Among 11 films with (11-20) faces, a crystal with a surface energy of 0.706 J/m², within 0.070 J/m², is sought. Candidates are calculated one after the other with PBEsol in the unnamed plane-wave code. The mean nearest-neighbour distance of each candidate, as known from earlier calculations, is listed in the following table.

| candidate | crystal structure | film | mean nearest-neighbour distance (Å) |
|---|---|---|---|
| Hf2CN4(11-20) | P-3m1 | 8.8 Å | 1.6978 |
| ZnSe(11-20) | wurtzite | 8.0 Å | 2.3860 |
| CoNiSi4(11-20) | R-3m | 5.7 Å | 2.2882 |
| Al3In2Sb5(11-20) | R3m | 4.5 Å | 2.6581 |
| SiGe2C(11-20) | P3m1 | 8.8 Å | 2.0954 |
| Zn2Hg3Te4Se(11-20) | R3m | 6.6 Å | 2.6202 |
| Mg2ZnO3(11-20) | P-3m1 | 7.5 Å | 2.0355 |
| NiTe(11-20) | NiAs type | 9.9 Å | 2.5257 |
| WSi2(11-20) | P6_222 | 3.1 Å | 2.3993 |
| MgZn4Te5(11-20) | R3m | 4.3 Å | 2.5828 |
| Mn3Cd2Te5(11-20) | R3m | 6.8 Å | 2.6775 |

Earlier results for films with (11-20) faces show that those with a larger mean nearest-neighbour distance mostly have a lower surface energy. This trend is used to guide the choice of candidates. A first calculation was made for CoNiSi4(11-20), giving 1.858 J/m². That is too high, so the next candidate should have a larger mean nearest-neighbour distance: Mn3Cd2Te5(11-20), with a mean nearest-neighbour distance of 2.6775 Å. It gives 0.348 J/m². A linear estimate from the last two results places the target near a mean nearest-neighbour distance of 2.5852 Å. The closest remaining candidate is MgZn4Te5(11-20), at 2.5828 Å, for which 0.273 J/m² was obtained. The result for MgZn4Te5(11-20) moved away from the target, against the rule of thumb, so the mean nearest-neighbour distance is evidently not all that counts. The search was continued. To bring the result up, a candidate with a smaller mean nearest-neighbour distance is needed. The next calculation is for WSi2(11-20), with a mean nearest-neighbour distance of 2.3993 Å, and gives 2.361 J/m². According to a straight line through the last two results, a mean nearest-neighbour distance of about 2.5447 Å is needed. The nearest remaining candidate, NiTe(11-20) (2.5257 Å), gave 0.717 J/m². The target of 0.706 J/m² is met by this crystal, so the search is ended here.